Objective: identify which of 9 crystals of space group C2 has a band gap of 5.80 eV, within 0.09 eV. The band gap is calculated with B3LYP in VASP, one candidate at a time. Before these calculations, all structures had been relaxed with PBEsol.

The table below gives the mean atomic mass of every candidate, which is known beforehand.

```
candidate,mean atomic mass (u)
Si4GeSnO12,27.5
ScGaSi2O7,25.7
LuScSi2O7,35.3
Ti4GeSnO12,31.9
Ge2SnO6,40.0
HfTi2O6,41.1
HfSi2O6,36.7
In2Ag2Te3Se,113.4
ScInSi2O7,29.8
```

For crystals of space group C2, earlier results show that those with a higher mean atomic mass mostly have a smaller band gap. The next candidate is chosen on this basis.

HfSi2O6 is calculated first. Its band gap is 7.12 eV. Since the value exceeds the target, HfTi2O6 is chosen next for its higher mean atomic mass of 41.1 u. Result: 5.72 eV. The target of 5.80 eV is met by this crystal, and the search stops here.